In this example we search 10 crystals that contain oxygen for a minimum direct gap of 1.41 eV, allowing 0.08 eV, and we calculate the minimum direct gap of one candidate at a time with PBEsol in Quantum ESPRESSO. Before starting, we list the formation energy of each candidate, which is known from earlier calculations.

| candidate | formation energy (eV/atom) |
|---|---|
| TiSi2GeO8 (Immm) | -2.565 |
| Sr3LaTa3O12 (R3m) | -3.161 |
| ZrHfO4 (P2_1/c) | -3.544 |
| ScBiO3 (R3m) | -2.379 |
| Li2WSnO6 (R3) | -2.084 |
| BaZrO3 (cubic perovskite) | -3.372 |
| Ba3Ti2SnO9 (P4/mmm) | -2.910 |
| ZnCu2O4 (I4_1/amd) | -0.781 |
| SrO (rock salt) | -2.830 |
| ScGaCu2O4 (C2/m) | -1.870 |

Since earlier results for crystals that contain oxygen mostly pair a higher formation energy with a smaller minimum direct gap, we can use the formation energy to steer the search among these candidates. The first candidate is Li2WSnO6, and the calculation gives a minimum direct gap of 3.03 eV. This is too high, so a crystal with a higher formation energy is chosen next: ZnCu2O4, with a formation energy of -0.781 eV/atom. It gives 0.56 eV. As the last result is too low, we pick ScGaCu2O4, whose formation energy of -1.870 eV/atom is lower, and find 1.39 eV. Since this is within the tolerance of the target, this crystal is the one we were looking for.